Calculations with r2SCAN in VASP 6.6.1 were used to find the biaxial strain in the (110) plane that brings the band gap of TiSiC2 (P-4m2) to 0.92 eV within 0.01 eV. Atomic positions and cell parameters were taken from earlier relaxations with PBEsol. Within this data set, the setting takes the values -2.4, -1.6, -0.8 and 0 % only.

Starting at 0 %, the calculation gives 0.83 eV. An end setting was used first and its value is too low. Only one side is left to search, and -1.6 % comes next, with 0.93 eV. With this result inside the tolerance, the search is complete. It required two runs.